The task is to pick from 11 crystals that contain zirconium the one whose density comes within 0.20 g/cm³ of 4.05 g/cm³. Calculations with PET-MAD-S 1.6 in UPET 0.3.1 are run for one candidate at a time. We begin with the mean atomic mass, already known for each candidate and collected in the table.

| candidate | mean atomic mass (u) |
|---|---|
| ZrTi3Si8 (Amm2) | 38.3 |
| ZrHfGe2O8 (P2) | 45.2 |
| ZrSi2N4 (Pm) | 29.1 |
| Zr2HfNbO8 (P-4m2) | 48.5 |
| ZrTiO4 (P-4m2) | 33.8 |
| Zr3Hf3C5N (P31m) | 73.6 |
| Zr2V2C3N (R-3m) | 41.8 |
| Zr3HfSi4C8 (Cm) | 41.3 |
| Zr2AlSb3 (P-4m2) | 95.8 |
| Zr2Ta3C5 (I4/mmm) | 78.5 |
| Zr3SnO8 (I-42m) | 43.4 |

Earlier results for crystals that contain zirconium show that those with a higher mean atomic mass mostly have a higher density, and we use this to guide the choice among the candidates.

Beginning with Zr3HfSi4C8, we find 5.38 g/cm³. We are above the target and therefore move to a lower mean atomic mass. For ZrSi2N4, at 29.1 u, we find 3.97 g/cm³. This is the crystal we were looking for, and it took two runs to find it.